The aim is to find the biaxial strain in the (001) plane at which the maximum atomic spin moment of TiCrCN (Cm) reaches 1.26 μB, within 0.03 μB. This is determined by calculations with LDA in VASP. The geometries were taken from an earlier relaxation with PBEsol. No settings other than -2.4, -1.2, 0, +1.2 and +2.4 % are accessible in the calculations.

An initial calculation at -2.4 % resulted in 1.01 μB. A value that was too low was obtained with the first run, which used an extreme setting. Settings on one side only are left to be tried. -1.2 % was run next and yielded 1.27 μB. This is within the tolerance of the target, and the search was ended after two runs. Interpolation between the runs indicates that exactly 1.26 μB would be reached at about -1.25 %.